Controlling the lattice parameter c of ZrHfCu2 (Pmma) through the pressure

To locate the pressure giving a lattice parameter c of 10.32 Å (within 0.02 Å) for ZrHfCu2 (Pmma), a series of MACE-MPA-0 calculations was run in MACE 0.3.16. The grid of settings comprised 0, 4, 8 and 16 GPa only.

The initial setting was 0 GPa, giving 10.42 Å. Because pressure usually shortens the lattice parameters, and the result up to that point was too high, 4 GPa was chosen next. It gave 10.32 Å. The result met the target of 10.32 Å within the tolerance, so no further runs were made.